The search covers 12 crystals that contain gold, of which one with a formation energy of -0.0863 eV/atom, to within 0.0200 eV/atom, is required. Each candidate is calculated individually with PBEsol in GPAW.

The table below gives the mean atomic mass of every candidate, which is known in advance.

\begin{tabular}{lrr}
\hline
candidate & structure & mean atomic mass (u) \\
\hline
GaAu5 & R32 & 175.76 \\
CuAu2Pd3Sn2 & Pmm2 & 126.77 \\
V3Au & Pm-3n & 87.45 \\
InAu & R-3m & 155.89 \\
AuPd2 & Cmcm & 136.60 \\
In5AgAu6 & P3m1 & 155.32 \\
InAu2 & P6\_3/mmc & 169.59 \\
MgAuSb & half-Heusler & 114.35 \\
AuBiF4 & Cmmm & 80.32 \\
CuAu & P4/mmm & 130.26 \\
AlAuTeSe & P4/nmm & 107.63 \\
Al2Au & antifluorite & 83.64 \\
\hline
\end{tabular}

Among crystals that contain gold, a higher mean atomic mass has in earlier results mostly gone together with a higher formation energy. The search draws on this tendency.

1. For AuBiF4, the first candidate, the calculation yields -1.4988 eV/atom.
2. Since the value falls short of the target, the next candidate should have a higher mean atomic mass. The choice falls on GaAu5 (175.76 u), which gives -0.0784 eV/atom.

This identifies the crystal sought, and the search concludes after two runs.